Which of the crystals of three elements has the wanted band gap?

We looked for a crystal among 10 crystals of three elements whose band gap is 2.36 eV, with a tolerance of 0.10 eV. Each candidate was calculated in turn with r2SCAN+D3(BJ)-ATM in the unnamed plane-wave code.

Here are the formation energies of all the candidates, as found in earlier calculations.

\begin{tabular}{lr}
\hline
candidate & formation energy (eV/atom) \\
\hline
HfTiN2 (Pmmn) & -1.869 \\
Lu2Hf2O7 (Fd-3m) & -3.802 \\
Zn3CdS4 (P-43m) & -0.971 \\
Ga2PN (P3m1) & -0.031 \\
NbGaO4 (P2/c) & -2.588 \\
CuAg3O2 (R-3m) & -0.236 \\
TaPBr8 (P2/m) & -0.834 \\
B3Sb2As (P3m1) & 0.232 \\
NaYO2 (R-3m) & -3.094 \\
Sr2TiO4 (I4/mmm) & -3.398 \\
\hline
\end{tabular}

Earlier results for crystals of three elements show that those with a higher formation energy mostly have a smaller band gap. We used this to guide which candidate to try.

First we calculated B3Sb2As: 0.53 eV.

This is lower than we want, so we went to Zn3CdS4, whose formation energy of −0.971 eV/atom is lower. We get 2.34 eV.

Since this is within the tolerance of the target, we can stop here.